The question is at which pressure the change in volume per atom of Li2Mn3GaO8 (R-3m) reaches −7.442 %, within 0.400 %. Calculations with PBEsol in VASP answer it. Runs are available only at 4, 8, 12 and 16 GPa.

A first run is made at 4 GPa. The result is −2.542 %. Too high a result at the end of the range leaves only one direction open. The first run gave such a result. The next run therefore uses 8 GPa. It yields −4.796 %. A straight line through the last two runs reaches the target at about 12.7 GPa. The nearest setting available is 12 GPa. It gives −6.806 %. The target is not yet reached, though the step went the right way. The next run at 16 GPa gives −8.619 %. The best available setting is 12 GPa, with −6.806 %. It is not within the tolerance of the target, −7.442 %. The target falls between the results of the neighbouring settings 12 GPa and 16 GPa. Interpolating linearly between them gives about 13.4 GPa.